This search looks for the share of Mn replaced by Sc that brings the density of states near the Fermi level of Mn3AlC (Pm-3m) to 0.39 states/eV per atom (tolerance 0.02 states/eV per atom). Calculations use r2SCAN in VASP. The available settings are limited to 0, 33.3, 66.7, 83.3 and 100 %, and the answer must be sought among these.

We started at 0 % and got 0.53 states/eV per atom. Since the first run already used an extreme setting and its value was too high, the search can only move one way. 33.3 % is next and gives 0.45 states/eV per atom. Drawing a straight line through the last two points puts the target near 58 %. So next is 66.7 %: 0.36 states/eV per atom. Between 33.3 % and 66.7 %, which sit next to each other among the available settings, the result passes through 0.39 states/eV per atom, but neither run lands within the tolerance. We keep 66.7 % as the closest, at 0.36 states/eV per atom. Drawing a straight line between the two gives about 56 % for the target.